Adjusting share of Si replaced by Sn to reach a target density in Si5GeN8 (Pm)

The aim is to find the share of Si replaced by Sn that brings the density of Si5GeN8 (Pm) to 5.57 g/cm³, within a tolerance of 0.06 g/cm³. The calculations are carried out with PBE in the unnamed plane-wave code. It should be recorded that runs were possible at 0, 20, 60, 80 and 100 % and at no other settings.

At 80 %, the result was 5.37 g/cm³. As the value is too low and the direction is not yet known, a second point was calculated at 60 %. The result was 5.04 g/cm³.

According to a linear estimate based on the last two runs, the target lies at about 92 %. The nearest possible setting is 100 %, and it gave 5.68 g/cm³. No available setting gives a result within the tolerance. The two settings on either side of the target of 5.57 g/cm³ are 80 % and 100 %, and the closer of them is 100 %, which gave 5.68 g/cm³. Linear interpolation between their results indicates a setting of about 93 %.